Finding the strain along [100] under uniaxial stress that sets the minimum direct gap of KHf2BiO6 (Pmm2)

Which strain along [100] under uniaxial stress gives KHf2BiO6 (Pmm2) a minimum direct gap of 3.445 eV, within 0.020 eV? Runs with PBEsol in VASP 6.6.1 are used to find it. Runs are available only at -1.5, 0, +1.5 and +3 %.

At 0 %, the first run gives 3.401 eV.

This is too low. One run does not show which way to go, so a second run is made at +3 %. It gives 3.213 eV.

The step went the wrong way, so the search turns back. The run at -1.5 % gives 3.507 eV.

The result for -1.5 % lies on one side of 3.445 eV, and the result for 0 % lies on the other. No setting lies between -1.5 % and 0 %. Neither result is close enough. The nearer result belongs to 0 % and is 3.401 eV. A linear estimate for the target setting is about -0.6 %.